# Share of N replaced by C needed for a given mean nearest-neighbour distance in Ti2N (I4_1/amd)

This entry records a search for the share of N replaced by C at which Ti2N (I4_1/amd) attains a mean nearest-neighbour distance of 2.0590 Å to within 0.0010 Å, using MACE-MPA-0 in MACE. Calculations for this entry are available only at 0, 25, 50, 75 and 100 %.

The search begins at 75 %, where the result is 2.0697 Å. The value lies above the target. With only one point it is unclear in which direction to move, so the next run is at 25 %. It gives 2.0592 Å. The value is close enough to the target of 2.0590 Å, which ends the search after two runs.